We searched 12 crystals that contain germanium for one with a minimum direct gap of 2.20 eV, within 0.10 eV, computing the minimum direct gap of each candidate in turn with PBE+D3(BJ) in GPAW. The geometries used here come from earlier relaxations with PBE.

Below, each candidate is shown with its known mean atomic mass.

```
candidate,mean atomic mass (u)
GeO2 (Fd-3m),35
Si2GeO6 (C222),25
Ga2SiGeO7 (Cm),32
Ge2SiN4 (Imma),33
Si2GeSnO8 (P1),31
SiGePbN4 (Pm),52
PbGeO3 (R32),66
MgGeO2 (Pm),32
Si3GeO8 (C2/m),24
Si2Ge3SnN8 (Pm),36
SiGe3N4O2 (P1),33
In2SiGeO7 (Cm),40
```

In earlier results for crystals that contain germanium, the minimum direct gap was mostly smaller where the mean atomic mass was higher. The search uses this as a guide.

Starting with Ga2SiGeO7, we obtain 2.33 eV. The value is above the target, and the next candidate therefore has a higher mean atomic mass. For Ge2SiN4, with 33 u, the result is 2.26 eV. The target, 2.20 eV, is thus matched within the tolerance, and the search ends with this crystal after two runs.